We sought the crystal among 12 films that contain indium whose surface energy is 0.66 J/m², within 0.05 J/m². The surface energy was calculated for one candidate at a time with PBEsol in VASP. For each candidate, the mean nearest-neighbour distance has been calculated previously. The values are collected below.

```
candidate,crystal structure,film,mean nearest-neighbour distance (Å)
GaInN2(11-20),P3m1,5.0 Å,1.94
AlIn2N3(010),Imm2,20.3 Å,1.97
Ga4InSbAs4(11-20),R3m,8.3 Å,2.48
Ga3In2P5(11-20),R3m,5.9 Å,2.39
GaIn2Sb2N(100),I-4m2,4.1 Å,2.34
InAg2IN2(100),I-4m2,6.4 Å,2.29
AlGaInN3(11-20),P3m1,7.6 Å,2.04
Sr2InPO6(110),Fm-3m,10.9 Å,1.93
In2BSb3(100),Imm2,4.2 Å,2.41
GaIn2As3(010),Cc,6.3 Å,2.50
GaInCu2O4(11-20),P-3m1,6.3 Å,1.87
AlInSbP(11-20),R3m,4.2 Å,2.45
```

For films that contain indium, earlier results indicate that the surface energy is mostly lower where the mean nearest-neighbour distance is larger. The choice of candidates follows this trend. The first candidate was GaIn2Sb2N(100), with a surface energy of 0.37 J/m². Since the value was below the target, we chose a crystal with a smaller mean nearest-neighbour distance. The choice was AlGaInN3(11-20), at 2.04 Å, which gave 1.97 J/m². A straight line through the last two results puts the target at a mean nearest-neighbour distance of about 2.29 Å. Of the remaining candidates, InAg2IN2(100) comes nearest, at 2.29 Å, and it gave 0.65 J/m². It is therefore the crystal that was looked for. The search required three runs.